This search targets an effective hole mass of 0.597 mₑ (within 0.050 mₑ) among 14 crystals of four elements. I calculate candidates one by one with WC in GPAW. For the crystal structures, I relied on a prior relaxation performed with r2SCAN. The table gives the minimum direct gap of every candidate, as obtained in earlier calculations.

```
candidate	structure	minimum direct gap (eV)
SiGeSn2O8	C2/m	1.49
Ga3In3AsP5	P3m1	0.52
Al2Ga6AsP7	P3m1	1.27
GaB2Sb2As	Imm2	1.23
Al2GaSb2As	Imm2	0.49
LuScB2S6	R-3	1.94
MgSnAsP	I2_12_12_1	0.82
SrMg2AsP	P4mm	1.67
CuBSeS	P-4	1.51
Ba2CaB2O6	R-3m	4.20
AlGaAg2Te4	I-4	0.61
Cs2TiI3Br3	R3m	0.96
MgZn2SeS2	P3m1	1.56
Sr2NbBiO6	Amm2	3.40
```

I guide the selection by a trend seen in earlier results for crystals of four elements: a larger minimum direct gap mostly comes with a larger effective hole mass.

The first candidate is MgSnAsP, for which I obtain 0.190 mₑ. The value lies below the target, so I select SrMg2AsP, with a larger minimum direct gap of 1.67 eV. I find 0.598 mₑ. I therefore take this crystal as the one I was looking for, since its result meets the target within the tolerance. In total I made two runs.